**Search among sheets that contain germanium for a given ionisation energy**

The task is to find, among 8 sheets that contain germanium, one with an ionisation energy of 5.5 eV within 0.1 eV. Candidates are calculated one by one with PBE in GPAW 26.7.0. The crystal structures were relaxed with rev-vdW-DF2 beforehand.

From earlier calculations, the candidates have the following values of band gap:

```
candidate                   form  band gap (eV)
Ge2NCl                  2 layers           0.90
GeSnSb4Te8              2 layers           0.40
Sc2Ge2S5                2 layers           1.00
GePbS3              single layer           2.24
MnGeP2Se6               2 layers           0.58
Ge2PBr                  2 layers           1.17
GeI2                single layer           2.16
GeBi2Te4    parallel, Te over Te           0.96
```

The search is guided by a trend seen in earlier results for sheets that contain germanium: where the band gap is larger, the ionisation energy is mostly higher as well.

For the first candidate, MnGeP2Se6, the ionisation energy comes out as 4.9 eV. Too low, so the search moves to a larger band gap. The choice is Ge2PBr, with 1.17 eV, which gives 5.5 eV. This crystal meets the target of 5.5 eV within the tolerance and is the one that was looked for.